# Searching among crystals of three elements for a given band gap

With LDA in Quantum ESPRESSO, the band gap of 11 crystals of three elements is calculated in turn to find one within 0.1 eV of 0.4 eV. Before these calculations, all structures had been relaxed with r2SCAN. Each candidate comes with a known mean atomic mass, listed below.

| candidate | structure | mean atomic mass (u) |
|---|---|---|
| GaAuTe2 | P-3m1 | 130.5 |
| HgZnTe2 | R3m | 130.3 |
| Si2GeC | I-42d | 35.2 |
| GaB5As6 | Pmm2 | 47.8 |
| ZrTiO4 | Pmmm | 33.8 |
| BaWO3 | cubic perovskite | 73.8 |
| Hf4C3O | R-3m | 95.7 |
| HfVF6 | Fm-3m | 42.9 |
| NaGeI3 | R3m | 95.3 |
| GaB2N3 | P3m1 | 22.2 |
| NbMoN2 | R-3m | 54.2 |

Among crystals of three elements, a higher mean atomic mass mostly goes with lower values of band gap, according to earlier results. The search uses this. The search starts with NbMoN2: 0.0 eV. That is too low, so a crystal with a lower mean atomic mass comes next: Si2GeC, with 35.2 u. It gives 0.5 eV. The search therefore ends here with the crystal sought.